Goal: a uniaxial stress of 0.115 GPa for Li3Au (Fm-3m), within 0.008 GPa, set by strain along [001] under uniaxial stress. All runs are PBEsol calculations in the unnamed plane-wave code. Calculations can be set up at -3, -1.5, +1.5 and +3 % and at no other settings.

At +1.5 %, the result is 0.095 GPa. The value is too low. Since more stretching needs more tensile stress, the next run uses +3 %, which gives 0.134 GPa. Look at +1.5 % and +3 %. No other setting lies between them. The target of 0.115 GPa falls between their results. But both results miss the tolerance. So the search ends with +3 % as the closest, at 0.134 GPa. Drawing a straight line between the two results gives about +2.3 %.